To find a crystal among 14 crystals of four elements with a longitudinal speed of sound of 8.6 km/s, within 0.1 km/s, the candidates were calculated one by one with MACE-MPA-0, using MACE. For each candidate, the volume per atom from earlier calculations is collected in the table below.

```
candidate           volume per atom (Å³)
NiCuPd4Sn2 (Pmmm)                 15.687
Zr3HfNbN5 (Imm2)                  11.885
Ti4Ta4CN7 (Amm2)                  10.178
Li5TiAs2N (P4/mmm)                13.944
Al2Ga2InP5 (Cm)                   21.910
TiNbCN (P4mm)                     10.557
Zn2CdHgS4 (P-42m)                 23.217
TaMo2Si5Ge (Cm)                   14.075
Al2B2SbP3 (Fmm2)                  17.502
SrCa2PbO (P4/mmm)                 25.101
Al4SbAsP2 (R3m)                   23.203
LiGaPb2O6 (P-31m)                 12.361
B4SbAsP2 (Cm)                     13.859
TaNb2VO8 (P2/m)                   12.147
```

Among crystals of four elements, earlier results had shown that a larger volume per atom was mostly accompanied by a lower longitudinal speed of sound. I used this to choose the next candidate. The search began with Al4SbAsP2, which gave 6.2 km/s. Since the result was too low, the next candidate was chosen with a smaller volume per atom. This was B4SbAsP2 (13.859 Å³), which gave 7.3 km/s. This was too low, so a crystal with a smaller volume per atom was tried next: TiNbCN, with a volume per atom of 10.557 Å³. It gave 8.6 km/s. The calculation for TiNbCN gave 8.6 km/s, which met the target of 8.6 km/s after three runs.